The pressure at which PbClF (P4/nmm) reaches a given lattice parameter c

At what pressure does the lattice parameter c of PbClF (P4/nmm) come to 7.0148 Å, within 0.0100 Å? This is answered by calculations with PET-OMAD-S, carried out in UPET. The data set contains runs for 0, 2, 4 and 6 GPa, and for no other settings.

Starting at 0 GPa, the calculation gives 7.1903 Å.

At this point the value is too high. The search continues on the side given by the fact that pressure usually shortens the lattice parameters, which leads to 2 GPa and a result of 7.0880 Å.

Drawing a straight line through the last two results puts the target near 3.4 GPa. The closest setting that can be used is 4 GPa, and it gives 7.0099 Å.

That lies close enough to the target of 7.0148 Å, so no further runs are needed.